Search among crystals that contain tin for a given bulk modulus

Among 14 crystals that contain tin, a crystal with a bulk modulus of 32 GPa is sought, within a tolerance of 5 GPa. Each candidate is calculated in turn, with PET-OMat-S in UPET 0.3.1.

The table below lists the volume per atom of the candidates, taken from previous calculations.

```
candidate   structure  volume per atom (Å³)
CoCu2Sn          Pmmn                  13.7
Ni2CuSn          Amm2                  13.3
Sn4TeSe2S5         Cm                  26.5
HoRu2Sn2       I4/mmm                  21.6
Si8SnC3            Cm                  17.4
FeNiSn2        P6/mmm                  17.8
CoCuAuSn         P3m1                  17.5
Ni3Sn3Sb           Cm                  18.3
Si3SnO8          Immm                   9.2
MoSnO4         I4_1md                  12.3
VGeSnC          P-4m2                  18.6
Fe2CoSn3         Cmmm                  17.8
ZrAl2Sn          Pmm2                  20.4
Ti2Ni2SiSn     Pmn2_1                  15.0
```

In earlier work on crystals that contain tin, crystals with a larger volume per atom have mostly shown a lower bulk modulus. The next candidate is chosen with this in mind.

First, Ni2CuSn was calculated, giving 148 GPa.

The result exceeds the target. The next candidate is therefore HoRu2Sn2, whose volume per atom is larger at 21.6 Å³. Its result was 109 GPa.

The value lies above the target. The next calculation was for Sn4TeSe2S5, which has a larger volume per atom (26.5 Å³), and the result was 35 GPa.

This identifies the crystal in question, and no further candidates were examined.